## Sc3AlO6 (R3): strain along [0001] under uniaxial stress required for a specified uniaxial stress

This search looks for the strain along [0001] under uniaxial stress that brings the uniaxial stress of Sc3AlO6 (R3) to -2.9 GPa, to within 0.6 GPa, using PBE calculations in Quantum ESPRESSO. The set of permitted settings is limited to -3, -1.5, +1.5 and +3 %.

The first run, at -3 %, gives -6.4 GPa. The result is too low, and because more stretching needs more tensile stress, the search moves to -1.5 %. This run gives -3.2 GPa. The result matches the target -2.9 GPa within the tolerance, so no further runs are needed.